A screen of crystals that contain platinum for a chosen mean nearest-neighbour distance

Here the aim was a mean nearest-neighbour distance of 2.7556 Å, within 0.0100 Å, among 11 crystals that contain platinum. Each candidate was calculated in turn at the r2SCAN level in GPAW.

For every candidate, the mean atomic mass is available beforehand, as listed below.

| candidate | structure | mean atomic mass (u) |
|---|---|---|
| ZnPt2Sn | F-43m | 143.6 |
| CuPt | P3m1 | 129.3 |
| VPtSi | half-Heusler | 91.4 |
| K2PtSi2 | P-3m1 | 65.9 |
| FePt3 | Cu3Au type | 160.3 |
| TiPtSi | Pnma | 90.3 |
| Nb2NiPt | P2/m | 109.9 |
| K2PtI6 | Fm-3m | 115.0 |
| PdPt3Si2Ge2 | Pm | 111.6 |
| Nb2PtW | Amm2 | 141.2 |
| TiPtSiGe | Pmn2_1 | 85.9 |

The choice of the next candidate was based on earlier results for crystals that contain platinum, in which a higher mean atomic mass mostly accompanies a larger mean nearest-neighbour distance.

1. Starting with PdPt3Si2Ge2, we obtain a mean nearest-neighbour distance of 2.4371 Å.
2. Next, FePt3 was chosen for its higher mean atomic mass of 160.3 u, since the previous value was too low. It yields 2.7564 Å.

Since its value matches the target of 2.7556 Å within the tolerance, this crystal is the one that was looked for.